Searching crystals that contain carbon for a target density

Which of 9 crystals that contain carbon has a density of 13.1 g/cm³, within 0.5 g/cm³? The density is calculated for one candidate at a time with PBEsol+D3(BJ)+ATM in GPAW.

Each candidate's mean atomic mass is already available, as listed here.

| candidate | structure | mean atomic mass (u) |
|---|---|---|
| ZrC | rock salt | 52 |
| ZrC | NiAs type | 52 |
| WC | WC type | 98 |
| Ta2CN | P4/mmm | 97 |
| HfC | rock salt | 95 |
| TiC | rock salt | 30 |
| CaC2 | I4/mmm | 21 |
| HfC | NiAs type | 95 |
| SiC | wurtzite | 20 |

Earlier results for crystals that contain carbon show that those with a higher mean atomic mass mostly have a higher density. This guides the choice among the candidates. The first candidate is ZrC (NiAs type), with a density of 6.9 g/cm³. Since the value falls short of the target, HfC (rock salt) follows, with a higher mean atomic mass of 95 u. It yields 13.1 g/cm³. This crystal is therefore the one sought, and the search ends after two runs.